Calculations with PBEsol in FLEUR are used to find out at which biaxial strain in the (001) plane the density of states near the Fermi level of Fe2CoPd (P4/mmm) equals 0.96 states/eV per atom, to within 0.01 states/eV per atom. The calculations start from structures that were relaxed earlier with PBE. Calculations are possible at -4.5, -3, -1.5 and 0 %. Settings in between these values are not covered.

Starting at 0 %, the calculation returns 0.71 states/eV per atom. Because the first run was made at an extreme setting and came out too low, every remaining choice lies on one side of it. The workflow therefore moves to -3 %, and this run returns 0.88 states/eV per atom. The last two results define a straight line that reaches the target at about -4.4 %. Since the closest setting available is -4.5 %, the next run uses it and gives 0.96 states/eV per atom. This result is within the tolerance, so the search ends here.